## Finding a target volume per atom among crystals that contain palladium

Among 11 crystals that contain palladium, we look for one whose volume per atom equals 15.51 Å³, within 0.10 Å³, calculating one candidate after another with EAM in LAMMPS. The following table gives the mean atomic mass of the candidates, known before the search.

<table>
<tr><th>candidate</th><th>structure</th><th>mean atomic mass (u)</th></tr>
<tr><td>CoNi12PdPt2</td><td>Fmm2</td><td>79</td></tr>
<tr><td>FePd4</td><td>R-3m</td><td>96</td></tr>
<tr><td>Au3Pd5</td><td>I4/mmm</td><td>140</td></tr>
<tr><td>NiPd2Pt</td><td>Pmm2</td><td>117</td></tr>
<tr><td>Fe3Pd4Pt</td><td>I4/mmm</td><td>99</td></tr>
<tr><td>Co2NiPd</td><td>P2_1/m</td><td>71</td></tr>
<tr><td>PdPt2</td><td>I4/mmm</td><td>166</td></tr>
<tr><td>Co9PdPt2</td><td>P4/mmm</td><td>86</td></tr>
<tr><td>Co3Pd</td><td>P-6m2</td><td>71</td></tr>
<tr><td>Fe4Ni2PdPt</td><td>Pmm2</td><td>80</td></tr>
<tr><td>MgPd2Pt5</td><td>I4/mmm</td><td>152</td></tr>
</table>

Among crystals that contain palladium, a higher mean atomic mass mostly goes with a larger volume per atom, according to earlier results. The search uses this to choose among the candidates. First, we calculate Fe3Pd4Pt and obtain 13.60 Å³. The result lies below the target. We move to a higher mean atomic mass and take Au3Pd5 (140 u), which yields 15.55 Å³. With this result, the crystal matches the target, and the search finishes.